A crystal with a longitudinal speed of sound of 2.790 km/s, within 0.100 km/s, was searched for among 10 crystals of two elements. To this end, the longitudinal speed of sound was computed with UPET, using PET-OMAD-S, for one candidate at a time.

Earlier calculations provide the mean nearest-neighbour distance for every candidate. These values are given below.

| candidate | structure | mean nearest-neighbour distance (Å) |
|---|---|---|
| CoGe | P2_13 | 2.36 |
| RhIr3 | Cu3Au type | 2.70 |
| ZrS2 | Pca2_1 | 2.53 |
| Zn5Ga3 | R-3m | 2.67 |
| BaBi3 | Cu3Au type | 3.58 |
| AlNi | Pmmn | 2.46 |
| TaMo2 | I4/mmm | 2.72 |
| Zr3Al | Pm-3n | 2.82 |
| Li3N | P6_3/mmc | 2.04 |
| ScIr | CsCl type | 2.76 |

Earlier results for crystals of two elements show that those with a larger mean nearest-neighbour distance mostly have a lower longitudinal speed of sound. This trend was used to guide the choice of candidates. A value of 5.735 km/s was obtained for the first candidate, ZrS2. The result lay above the target. Accordingly, a candidate with a larger mean nearest-neighbour distance was selected, namely BaBi3 (3.58 Å), which gave 2.720 km/s. With this value, the crystal sought was found, and no further candidates were examined.